To find which of 14 crystals that contain sulfur reaches a band gap of 2.737 eV to within 0.100 eV, candidates were calculated in turn using HSE03 as implemented in VASP 6.6.1. The atomic positions and cell shapes had been optimized beforehand with PBEsol. The candidates are listed below together with their known mean atomic masses.

```json
[
  {"candidate": "FeCu2SnS4", "structure": "Fmm2", "mean atomic mass (u)": 53.74},
  {"candidate": "ZnCd7Te4Se2S2", "structure": "Pm", "mean atomic mass (u)": 99.04},
  {"candidate": "Mg2Cd2Te2SeS", "structure": "Pmm2", "mean atomic mass (u)": 79.96},
  {"candidate": "ZnS", "structure": "zinc blende", "mean atomic mass (u)": 48.72},
  {"candidate": "Cd6Te2Se3S", "structure": "P3m1", "mean atomic mass (u)": 99.89},
  {"candidate": "HfCrAgS4", "structure": "P2/m", "mean atomic mass (u)": 66.66},
  {"candidate": "Hg2SeS", "structure": "P-4m2", "mean atomic mass (u)": 128.05},
  {"candidate": "Al2CdS4", "structure": "I-4", "mean atomic mass (u)": 42.09},
  {"candidate": "RuS2", "structure": "Pa-3", "mean atomic mass (u)": 55.06},
  {"candidate": "HgPb3Te3S", "structure": "P3m1", "mean atomic mass (u)": 154.63},
  {"candidate": "K2SnAs2S6", "structure": "P-3", "mean atomic mass (u)": 49.01},
  {"candidate": "Pb2SeS", "structure": "P4/mmm", "mean atomic mass (u)": 131.36},
  {"candidate": "Pb7Se3S4", "structure": "R-3m", "mean atomic mass (u)": 129.68},
  {"candidate": "Al2S3", "structure": "R3", "mean atomic mass (u)": 30.03}
]
```

The choice was guided by earlier results for crystals that contain sulfur, in which a higher mean atomic mass usually accompanied a smaller band gap.

1. The search begins with Pb2SeS, which gives 0.481 eV.
2. The value being too low, the search turns to RuS2, which has a lower mean atomic mass (55.06 u). Its calculated value is 1.317 eV.
3. Since the value falls short of the target, the next candidate is Al2S3, whose mean atomic mass is lower at 30.03 u. Its result is 2.741 eV.

Its result meets the target of 2.737 eV within the tolerance, which identifies it as the crystal sought.